Among 13 crystals of three elements, the aim is one with an elastic constant C11 of 316 GPa, give or take 20 GPa. The elastic constant C11 is calculated with PBEsol in the unnamed plane-wave code for one candidate after another.

As a starting point, here is the volume per atom of each candidate from earlier calculations.

| candidate | structure | volume per atom (Å³) |
|---|---|---|
| TiAl2Ag | I-4m2 | 15.964 |
| VW3N4 | P-6m2 | 9.660 |
| Al2SbP | R3m | 24.543 |
| ZrMoSi2 | R-3m | 16.954 |
| ZrHfAl4 | F-43m | 17.134 |
| Sr3V2O8 | R-3m | 13.799 |
| VMo3N4 | P-3m1 | 9.487 |
| Al2PtIr | P4/mmm | 13.893 |
| ZrGeN2 | P4/mmm | 11.813 |
| Sr4CaO5 | I4/m | 16.162 |
| InAgSn | R3m | 22.646 |
| VCo2Si2 | I4/mmm | 12.045 |
| CoCuSn4 | P4/mmm | 20.250 |

A useful pattern holds for crystals of three elements in earlier results: a larger volume per atom mostly comes with a lower elastic constant C11.

To begin, ZrGeN2 is calculated. Its elastic constant C11 is 344 GPa.

Above the target, then. Next in line is Sr3V2O8, chosen for its larger volume per atom of 13.799 Å³, and it gives 123 GPa.

By a linear estimate from the last two results, the target lies near a volume per atom of 12.065 Å³. The closest remaining candidate is VCo2Si2, at 12.045 Å³, which yields 289 GPa.

In the end, no crystal turned up. Between 11.813 Å³ and 12.045 Å³ is where the volume per atom of the sought crystal ought to fall, according to both the rule behind the search and the values obtained so far, but every candidate not yet tried lies outside that band. The best near miss was VCo2Si2, at 289 GPa.